### Band gap search among crystals of space group C2/m

Goal: a band gap of 3.587 eV, within 0.100 eV, among 12 crystals of space group C2/m. Method PBE+D3, program Quantum ESPRESSO, one crystal per run. Input structures: relaxed with PBE+D3(BJ). Candidates with their known mean atomic mass:

```json
[
  {"candidate": "Sb2S3", "mean atomic mass (u)": 67.94},
  {"candidate": "InS", "mean atomic mass (u)": 73.44},
  {"candidate": "GeSn2Se6", "mean atomic mass (u)": 87.10},
  {"candidate": "HgSiO3", "mean atomic mass (u)": 55.33},
  {"candidate": "AlCl3", "mean atomic mass (u)": 33.33},
  {"candidate": "InSe", "mean atomic mass (u)": 96.90},
  {"candidate": "SnSeS", "mean atomic mass (u)": 76.58},
  {"candidate": "HgH4C4N2Cl2", "mean atomic mass (u)": 27.04},
  {"candidate": "SbBr3", "mean atomic mass (u)": 90.37},
  {"candidate": "As2Te2Se", "mean atomic mass (u)": 96.80},
  {"candidate": "ZnCdCl4", "mean atomic mass (u)": 53.27},
  {"candidate": "InAuCl4", "mean atomic mass (u)": 75.60}
]
```

The choice of candidates relies on earlier results for crystals of space group C2/m, in which a higher mean atomic mass has mostly come with a smaller band gap. Run 1, AlCl3: band gap 5.097 eV. Too high, so the search moves to a higher mean atomic mass. HgSiO3, with 55.33 u, gives 0.677 eV. To bring the result up, ZnCdCl4 is calculated next, with a lower mean atomic mass of 53.27 u. It gives 3.651 eV. Result for ZnCdCl4: 3.651 eV. Within tolerance. Search ends.